## Finding the right biaxial strain in the (0001) plane for a chosen volume per atom in TiZnBi2 (P3m1)

The question here is which biaxial strain in the (0001) plane brings the volume per atom of TiZnBi2 (P3m1) to 32.21 Å³, within 0.04 Å³. We answer it with PBE calculations in CP2K 2026.2. The possible settings are -1.2, 0, +1.2 and +2.4 %. Runs at other values are not an option.

We start at 0 % and get 31.78 Å³.

With the current value too low, we can use a simple physical fact. Stretching a crystal usually gives it more volume. Following this, the search moves to +1.2 % and obtains 32.01 Å³.

The last two runs, joined by a straight line, reach the target at roughly +2.2 %. So the next run is at +2.4 %, the nearest setting available, giving 32.20 Å³.

This is close enough to the target of 32.21 Å³, and the search stops.